# Thickness of a film with (010) faces required for a target density of states near the Fermi level of ZrHf3CN (Amm2)

The thickness of a film with (010) faces is sought at which ZrHf3CN (Amm2) has a density of states near the Fermi level of 0.72 states/eV per atom within 0.02 states/eV per atom. Each run is a PBEsol calculation in GPAW 26.7.0. The choice of setting is restricted to 3.8, 7.5, 11.3 and 15.1 Å.

A first run at 3.8 Å yields 0.97 states/eV per atom.

Since the first run, at an extreme setting, came out too high, only the settings on one side remain. Setting 7.5 Å follows and gives 0.82 states/eV per atom.

Not far enough yet. Continuing to 11.3 Å gives 0.72 states/eV per atom.

The target 0.72 states/eV per atom is met within the tolerance, which ends the search after three runs.

Below, the same runs appear in the order in which they were carried out.

```json
[
  {"thickness (Å)": 3.8, "DOS within 0.2 eV of the Fermi level (states/eV per atom)": 0.97},
  {"thickness (Å)": 7.5, "DOS within 0.2 eV of the Fermi level (states/eV per atom)": 0.82},
  {"thickness (Å)": 11.3, "DOS within 0.2 eV of the Fermi level (states/eV per atom)": 0.72}
]
```